The aim is to find which of 9 films with (100) faces that contain selenium has an electron affinity of 3.9 eV, within 0.1 eV. The electron affinity is calculated with LDA in CP2K 2026.2, one candidate at a time. Structural relaxation was done separately, with PBE, before the properties were calculated. Values of the band gap for the candidates are known from earlier calculations and are collected below.

```
candidate	crystal structure	film	band gap (eV)
MgHg2Te2Se(100)	I-4m2	4.6 Å	1.28
GaInTeSe(100)	C2	12.7 Å	0.75
Sc4Se2SO3(100)	C2	4.4 Å	1.58
K2CdSiSe4(100)	I-4	7.5 Å	1.41
Zn3Cd2TeSe4(100)	Imm2	8.5 Å	1.33
Sn4PbSe5(100)	I4/mmm	8.6 Å	0.76
In2SeS(100)	Pmn2_1	8.2 Å	1.16
Na3AsSe4(100)	P-42_1c	18.6 Å	0.54
Sc2GeTe3Se(100)	Imm2	14.5 Å	0.51
```

For films with (100) faces that contain selenium, earlier results show a general trend: where the band gap is larger, the electron affinity is mostly smaller. This trend guides the choice.

The first calculation is made for Na3AsSe4(100) and yields 5.0 eV.

Because the last result is too high, the search moves to a crystal with a larger band gap, namely Sc4Se2SO3(100) (1.58 eV). The result is 4.0 eV.

This crystal meets the target of 3.9 eV within the tolerance, and the search ends after two runs.